The aim is to find the biaxial strain in the (001) plane at which the strain normal to the plane of GeC (rock salt) reaches 1.840 % within 0.300 %. Each run uses PBEsol in CP2K. Only the settings -3, -1.5, +1.5 and +3 % are available for calculation.

A first calculation at -3 % gives 3.125 %. The search has so far given a value that is too high. We used the fact that a crystal that is stretched in a plane usually gets thinner across it to choose the next setting. That setting is +1.5 %. The result is -1.138 %.

A linear estimate from the last two runs places the target near -1.6 %. The run at -1.5 %, the nearest available setting, gives 1.661 %. The deviation from 1.840 % is within the tolerance. In total, the search took three runs.